**Screening of crystals that contain cobalt by mean nearest-neighbour distance**

Sought: a crystal among 15 crystals that contain cobalt whose mean nearest-neighbour distance is 2.406 Å, within 0.020 Å. The mean nearest-neighbour distance is obtained with PET-OMat-S in UPET, for one candidate at a time. Known values of the mean atomic mass for the candidates are given in the following table.

```
candidate,mean atomic mass (u)
Al2Co3Cu3 (R-3m),52.7
Fe7CoNi5Pd (P4mm),60.7
TiNbAl2Co4 (P4/mmm),53.8
Al8CoNi3 (Pm-3m),37.6
CoNiSi2Ge2 (P4mm),53.2
HfFeCo3Ni3 (P4mm),73.4
CoCuSn2 (P-6m2),90.0
Co9CuAg2 (Pm),67.5
Co5NiCu2 (P4/mmm),60.1
CoPd (WC type),82.7
Mg2Co3Ni3C2 (P4mm),42.6
Fe2CoNi4Pt (Pmmm),75.1
FeCo2NiB2 (Cm),42.3
Co3Pt2Re3 (P-6m2),140.7
FeCoNi2 (F-43m),58.0
```

In the earlier results for crystals that contain cobalt, the mean nearest-neighbour distance was mostly larger for crystals whose mean atomic mass is higher. This trend guided the order in which candidates were examined. Co5NiCu2 is calculated first. A mean nearest-neighbour distance of 2.473 Å is obtained. A crystal with a lower mean atomic mass is required, as the last value is too high. Al2Co3Cu3, whose mean atomic mass is 52.7 u, yields 2.433 Å. A straight line through the last two results puts the target at a mean atomic mass of about 47.7 u. Of the remaining candidates, Mg2Co3Ni3C2 comes closest (42.6 u), and it gives 2.040 Å. Outcome of the search: no match found. The interval from 42.6 u to 52.7 u in mean atomic mass was pointed to by the data and by the selection rule, and no untried candidate is located there. The closest value, 2.433 Å, belongs to Al2Co3Cu3.